**The pressure that gives HfTiMo2Si4 (Pmm2) a chosen mean nearest-neighbour distance**

The task is to find a pressure for HfTiMo2Si4 (Pmm2). At that pressure, the mean nearest-neighbour distance should be 2.5682 Å, within 0.0008 Å. Calculations with r2SCAN in VASP answer this. The settings at which a calculation may be performed are restricted to 0, 1.5, 3, 4.5 and 6 GPa.

The first run is at 6 GPa. It gives 2.5665 Å. So far the result was too low. It is known that pressure usually brings the atoms closer together. That pointed to 3 GPa as the next setting. The run gave 2.5749 Å.

The target lies between the results at 3 GPa and 6 GPa. So the next run is at 4.5 GPa, between them. It gives 2.5707 Å. The available settings cannot reach 2.5682 Å. The target lies between the results of the neighbours 4.5 GPa and 6 GPa. Each result is outside the tolerance. The nearer one belongs to 6 GPa: 2.5665 Å. On a straight line, the target would be reached at about 5.4 GPa.